The goal is a density of states near the Fermi level of 0.235 states/eV per atom, within 0.030 states/eV per atom. There are 14 crystals that contain tantalum to choose from, and each is calculated with PBEsol in Quantum ESPRESSO only when needed. From earlier calculations, the volume per atom is already known for each candidate:

| candidate | structure | volume per atom (Å³) |
|---|---|---|
| LiTaF3 | P6_3/mmc | 17.1 |
| Ta3W2C5 | R-3m | 10.7 |
| TiTa2CrW2 | C2/m | 15.9 |
| TaW2CN2 | Amm2 | 10.4 |
| SrCaTa2O6 | Amm2 | 12.0 |
| Hf2TaN3 | P-6m2 | 11.3 |
| TaNb3W4 | Cmmm | 16.5 |
| Ta2Nb | P-3m1 | 17.6 |
| HfTa3C4 | P4/mmm | 11.2 |
| ScTaFeRu | P4mm | 14.9 |
| TaW3 | Fm-3m | 16.0 |
| Ta2W2Mo | Cm | 16.3 |
| HfTa2WC4 | R3m | 11.0 |
| BaCaTa2O6 | P4/mmm | 13.1 |

To pick the next candidate, we use a trend seen in earlier results for crystals that contain tantalum: a larger volume per atom mostly comes with a higher density of states near the Fermi level.

As a first candidate, ScTaFeRu gives 0.363 states/eV per atom.

Too high. A smaller volume per atom is needed, so BaCaTa2O6 (13.1 Å³) is next, giving 0.239 states/eV per atom.

That is within the tolerance, so this crystal is the answer, found after two runs.